The task is to find the share of Sb replaced by Bi giving Y4Sb2S3 (P-6m2) a volume per atom of 28.66 Å³, to within 0.04 Å³. Runs are done with PET-OMat-S in UPET 0.3.1. At present, runs can be done only at 0, 25, 50, 75 and 100 %.

The first result, at 75 %, is 28.42 Å³. Too low. One point gives no direction, so the second run is at 25 %, giving 28.01 Å³. The change went the wrong way. Going to the other side, at 100 %, gives 28.67 Å³. This is close enough to the target, and the search ends after three runs.